### Reaching a set density in GaIn3Se3S (P3m1) by changing the biaxial strain in the (0001) plane

For GaIn3Se3S (P3m1), which biaxial strain in the (0001) plane brings the density to 5.529 g/cm³, within 0.020 g/cm³? We calculate it with PBE+D3(BJ), using VASP. Any run has to use one of -4.5, -3, -1.5 and 0 %. Settings in between are not available.

The first run, at 0 %, gives 5.170 g/cm³. The value so far is too low. Since stretching a crystal usually lowers its density, the next setting to try is −1.5 %, and it gives 5.282 g/cm³.

A linear estimate through the last two runs points to about −4.8 %. We run the nearest setting, −4.5 %, and obtain 5.528 g/cm³. This is close enough to 5.529 g/cm³, within the tolerance. The search ends after three runs.

Laid out in one table, in the order they were done, the runs look like this:

```
strain (%)  density (g/cm³)
0                     5.170
−1.5                  5.282
−4.5                  5.528
```